### Memo: which of the crystals of space group Cm meets the wanted longitudinal speed of sound

Goal: among 11 crystals of space group Cm, find one with a longitudinal speed of sound of 3.8 km/s within 0.1 km/s. The longitudinal speed of sound is computed with PET-MAD-S 1.6+D3(BJ) in UPET for one candidate after another.

I start from the mean atomic mass, which is available for all candidates:

```
candidate     mean atomic mass (u)
Al2B3As4P                       42
Al2B3As5                        46
Al2Ga2InAs5                     68
Ga3In3Sb2As4                    91
Ga3In3Sb2N4                     71
AlGaIn3Sb5                     105
Ga3In3Sb2P4                     77
Al2Ga2InN5                      38
Sc2AlIn3N6                      45
Cd2Hg2Te3Se                    136
Mg5PbSe3S3                      55
```

Earlier results for crystals of space group Cm show that those with a higher mean atomic mass mostly have a lower longitudinal speed of sound. This relation guides the choice among the candidates.

The first calculation, for Al2Ga2InAs5, gives a longitudinal speed of sound of 4.9 km/s. That is too high, so the next candidate should have a higher mean atomic mass. I chose Ga3In3Sb2As4, whose mean atomic mass is 91 u. It gives 4.1 km/s. The straight line through the last two results meets the target near a mean atomic mass of 100 u, so I ran AlGaIn3Sb5, whose mean atomic mass of 105 u is the closest left. It gives 3.8 km/s. That matches the target of 3.8 km/s, and the search ends after three runs.